This section seeks the pressure for which W2SeS3 (P3m1) attains a lattice parameter c of 12.289 Å, allowing a deviation of 0.020 Å. The lattice parameter c is calculated with PBE+D3(BJ) using VASP. Runs were possible at 0, 1.5, 3 and 4.5 GPa only, and the discussion below is confined to these settings.

Beginning at 3 GPa, the first run returns 11.933 Å.

At 0 GPa, the calculation gives 12.293 Å. This setting was selected because the preceding value was too low and because pressure usually shortens the lattice parameters.

The deviation from the target is within the tolerance. The search is accordingly complete after two runs.

An interpolation between the runs places the exact value of 12.289 Å at approximately 0.03 GPa.